Dependence of the volume per atom of GaInTe2 (I4/mcm) on pressure

Calculations with r2SCAN in the unnamed plane-wave code were used to find the pressure at which GaInTe2 (I4/mcm) has a volume per atom of 30.95 Å³, within 0.20 Å³. No setting other than 0, 1, 2 and 4 GPa is accessible to the calculations.

A first calculation at 1 GPa yielded 29.69 Å³.

So far the result is too low. It is known that pressure lowers the volume per atom. The search therefore moves to 0 GPa. There the value is 30.93 Å³. This lies within the tolerance of the target value. No further runs are needed.